**A target estimated Vickers hardness among crystals of space group P3m1 that contain arsenic**

Which of 11 crystals of space group P3m1 that contain arsenic reaches an estimated Vickers hardness of 3.6 GPa, within 0.2 GPa? We answer by computing candidates in turn with PBEsol in VASP 6.6.1.

Earlier calculations give the volume per atom of each candidate, as listed below.

| candidate | volume per atom (Å³) |
|---|---|
| Ga3InSb2As2 | 27.0 |
| AlB2Sb2As | 19.7 |
| AlB2As3 | 16.4 |
| AlGa5As2N4 | 14.6 |
| GaB2As2P | 15.6 |
| AlIn5As3N3 | 20.4 |
| AlGaBAs3 | 19.7 |
| GaIn2As2P | 25.4 |
| Ga4SbAs2P | 23.4 |
| AlGa2As2N | 18.3 |
| In3SbAs2 | 30.3 |

In earlier results for crystals of space group P3m1 that contain arsenic, a larger volume per atom usually accompanies a lower estimated Vickers hardness. Candidates are chosen with this in mind. The search begins with AlGaBAs3. Its estimated Vickers hardness is 7.6 GPa. The value lies above the target, so we move to a larger volume per atom. Ga3InSb2As2 has 27.0 Å³ and gives 4.6 GPa. The last two results define a straight line. It meets the target at a volume per atom of roughly 29.4 Å³. We take In3SbAs2 (30.3 Å³), the nearest candidate left, and obtain 3.5 GPa. This lies within the tolerance, so this crystal is the one looked for.